# Searching crystals that contain lead for a given formation energy

The search covers 16 crystals that contain lead. For each candidate, the unnamed code calculates the formation energy with PBEsol. The target is -1.4874 eV/atom, with a tolerance of 0.1000 eV/atom.

The search uses the known mean atomic mass of each candidate, given below.

| candidate | structure | mean atomic mass (u) |
|---|---|---|
| SnPb6S7 | R-3m | 113 |
| GePb | zinc blende | 140 |
| CsRbPb2Cl6 | Pmn2_1 | 85 |
| ScTaPb2O6 | P2_1/c | 74 |
| CsRbPb2I6 | Pmn2_1 | 139 |
| Ba2CaPb3O9 | P-3m1 | 72 |
| HfTiPb2O6 | Pmm2 | 74 |
| Pb4Se3S5 | Cm | 102 |
| PbCl2 | fluorite | 93 |
| Zr3SnPb2O9 | P-3m1 | 63 |
| ZrTiPb2O6 | P4/mcc | 65 |
| CsPbBr3 | Pnma | 116 |
| HfSnPb2O6 | Pmm2 | 81 |
| Ge15Pb | P3m1 | 81 |
| Ba2TiPbO6 | P4/mmm | 63 |
| Al4SnPbO8 | Pm | 40 |

Earlier results for crystals that contain lead show that those with a higher mean atomic mass mostly have a higher formation energy. This guides the choice of candidates.

Candidate one is Zr3SnPb2O9. It yields -2.4487 eV/atom. The value falls short of the target. A crystal with a higher mean atomic mass is chosen next: PbCl2, at 93 u. It gives -1.1985 eV/atom. Fitting a straight line to the last two results gives a mean atomic mass of about 86 u. Of the candidates left, CsRbPb2Cl6 is closest, with 85 u. It yields -1.5518 eV/atom. This crystal is the one that was looked for. The search ends here.